## Sc2Ni2SnTe (R3m): pressure required for a specified lattice parameter a

Calculations with PBEsol in VASP are used to find the pressure at which Sc2Ni2SnTe (R3m) has a lattice parameter a of 4.178 Å, within 0.005 Å. The workflow accepts 0, 3, 6 and 9 GPa as settings and no others.

The search starts at 3 GPa, where the result is 4.244 Å. The current value is too high. Since pressure usually shortens the lattice parameters, the next run uses 9 GPa, which gives 4.181 Å. This is within the tolerance of the target, and the search ends after two runs.